This section searches 12 crystals of four elements for one with a minimum direct gap of 2.12 eV within 0.09 eV. Each candidate's minimum direct gap is calculated in turn with LAK, using VASP. The geometries used here are not relaxed with the same method as the properties. They come from an earlier relaxation with PBEsol.

The table below lists the known mean atomic mass of each candidate.

| candidate | mean atomic mass (u) |
|---|---|
| HfTiGe2O6 (P4/mmm) | 46.76 |
| Ga6SbAsP4 (Pm) | 61.58 |
| ZnPbSeS (P3m1) | 95.90 |
| Al5SbAs2P2 (R3m) | 46.85 |
| Ca3BiPO8 (R3m) | 37.55 |
| BaGeP2O8 (C2/m) | 33.33 |
| CdPbSeS (P3m1) | 107.66 |
| ZrHfPb2O6 (P4/mmm) | 78.01 |
| YGaInN3 (C2/m) | 52.58 |
| CuAuIBr (Pmm2) | 116.83 |
| Ga2Tl2Te3Se (Fmm2) | 126.25 |
| Al2In5As6P (Imm2) | 79.18 |

In earlier work on crystals of four elements, those with a higher mean atomic mass were mostly found to have a smaller minimum direct gap. Candidates are picked with this in mind.

A first calculation, for ZrHfPb2O6, returns 3.12 eV. This is too high, so a crystal with a higher mean atomic mass comes next: CdPbSeS, whose mean atomic mass is 107.66 u. It gives 2.17 eV. This meets the target of 2.12 eV to within tolerance, and the search among the crystals ends.